The aim is to find, among 12 crystals that contain silicon, one with a density of 6.5 g/cm³ to within 0.2 g/cm³. I compute the density for one candidate at a time using MACE-MPA-0 in MACE.

I use the known mean atomic mass of the candidates, given below, to guide the search.

| candidate | structure | mean atomic mass (u) |
|---|---|---|
| Ni6PdPtSi8 | Pm | 55 |
| Nb5Mn5Si6 | P31m | 57 |
| MgSiN2 | Pna2_1 | 20 |
| Mg3SiO | Pm-3m | 23 |
| ZrHfTi2Si2Ge2 | Pm | 71 |
| TiPtSiP | P4/nmm | 76 |
| Li4ZrTiSi2O10 | P4mm | 21 |
| CaZrSi2 | Amm2 | 47 |
| Zr3Co2Ni2Si5 | Pmm2 | 54 |
| Hf2TiNbSi8 | Pmm2 | 60 |
| Ti3Co3Si2Ge | P-62m | 50 |
| SiGeSn2 | P-4m2 | 85 |

Among crystals that contain silicon, a higher mean atomic mass has mostly gone with a higher density in earlier results, and I rely on this to choose among the candidates.

Li4ZrTiSi2O10 is calculated first and gives 3.2 g/cm³.

The result falls short of the target. I therefore choose Nb5Mn5Si6, whose mean atomic mass is higher at 57 u, and obtain 6.5 g/cm³.

This crystal matches the target of 6.5 g/cm³ within the tolerance, so it is the one I was looking for. The search took two runs.